For Re (hcp), the goal is a volume per atom of 14.573 Å³ within 0.040 Å³, and the biaxial strain in the (0001) plane that gives it is sought through PET-OMAD-S calculations in UPET. The available settings were limited to -2.4, -1.2, 0, +1.2 and +2.4 %.

Starting at +2.4 %, the calculation gives 14.928 Å³. It is known that stretching a crystal usually gives it more volume. With the current value too high, this points to 0 %, and the result there is 14.560 Å³. Here the target of 14.573 Å³ is met within the tolerance, after two runs in total. By interpolating between the runs, the setting that gives exactly 14.573 Å³ comes to about +0.08 %.